Finding the strain along [001] under uniaxial stress that gives Ba2ZrSnO6 (P4/mmm) its desired band gap

At which strain along [001] under uniaxial stress does the band gap of Ba2ZrSnO6 (P4/mmm) reach 2.39 eV, within 0.02 eV? Calculations with PBE in SIESTA are used to answer this question. The atomic positions and cell shapes come from a prior relaxation at the PBEsol level. Calculations are available only at the following settings: -3, -2, -1 and 0 %.

The search begins at 0 %, where the result is 2.13 eV.

The search began at the very edge of the available settings, and that first result fell short. The next step was therefore -2 %, and it produced 2.38 eV.

The result falls within the tolerance, which concludes the search.